Which of 12 crystals of two elements has an electronic permittivity of 3.277, within 0.200? We calculate the electronic permittivity for one candidate at a time with PBE+D3(BJ) in Quantum ESPRESSO 7.5.

The table below collects the minimum direct gap of the candidates from earlier calculations.

| candidate | structure | minimum direct gap (eV) |
|---|---|---|
| MgO | P6_3/mmc | 3.4 |
| SnO | Pmn2_1 | 1.9 |
| ZnCl2 | R-3m | 4.3 |
| AlP | zinc blende | 3.3 |
| SiSe2 | Ibam | 1.8 |
| HC | P-3m1 | 3.8 |
| MgI2 | CdI2 type | 3.8 |
| AlF3 | ReO3 type | 8.5 |
| BeCl2 | Ibam | 6.8 |
| MgCl2 | R-3m | 5.6 |
| CaBr2 | rutile | 4.4 |
| MgCl2 | CdI2 type | 5.5 |

The search draws on earlier results for crystals of two elements, which show that a larger minimum direct gap mostly comes with a lower electronic permittivity.

1. A calculation on MgCl2 (R-3m) opens the search and returns 2.884.
2. Too low, so we turn to MgCl2 (CdI2 type), whose minimum direct gap of 5.5 eV is smaller. It gives 2.894.
3. This is too low, so the next candidate has a smaller minimum direct gap: CaBr2, at 4.4 eV. It gives 3.182.

With 3.182, CaBr2 falls within the tolerance, and the search stops after three runs.